# Finding the biaxial strain in the (10-10) plane that gives Mg2Ni (P6_222) the wanted mean nearest-neighbour distance

I searched for the biaxial strain in the (10-10) plane that gave Mg2Ni (P6_222) a mean nearest-neighbour distance of 2.6004 Å within 0.0020 Å, calculating each setting with PET-OMAD-S in UPET. I was limited to runs at -2.4, -1.2, 0, +1.2 and +2.4 %, so no intermediate settings were tried.

At 0 %, the first result was 2.6163 Å. The result so far was too high, and stretching a crystal usually moves its atoms apart. That pointed to -1.2 % as the next setting, which gave 2.6012 Å. With 2.6012 Å at -1.2 %, the target of 2.6004 Å was met, after two runs.